Calculations with r2SCAN+rVV10 in VASP are run on 9 films that contain tellurium, one after the other, until one has an electron affinity of 3.8 eV within 0.1 eV. Structures were taken from an earlier relaxation with PBEsol. Earlier calculations give the band gap for each candidate. These values are listed below.

```
candidate	crystal structure	film	band gap (eV)
HgTe(11-20)	wurtzite	11.5 Å	0.9
GeSnTeS(11-20)	R3m	8.3 Å	0.8
YAgTe2(100)	P-42_1m	17.3 Å	0.9
LiSbTe2(11-20)	P-3m1	8.5 Å	0.7
SnPbTeS(11-20)	R3m	4.3 Å	1.4
PbTe(110)	rock salt	18.2 Å	0.9
Pb5Te4Se(11-20)	R-3m	9.0 Å	1.1
Hg2TeSe(11-20)	R3m	11.2 Å	0.5
BeTe(110)	–	12 Å, Te at the surface	2.0
```

Earlier results for films that contain tellurium show that those with a larger band gap mostly have a smaller electron affinity. This guides the choice. A first calculation on YAgTe2(100) gives 4.6 eV. Too high. Next is SnPbTeS(11-20), whose band gap is larger at 1.4 eV. The result is 3.4 eV. The linear estimate for the band gap is about 1.2 eV. Pb5Te4Se(11-20) comes closest among the remaining candidates, at 1.1 eV. Result: 3.8 eV. That is within the tolerance, so this crystal is the one sought. The search took three runs.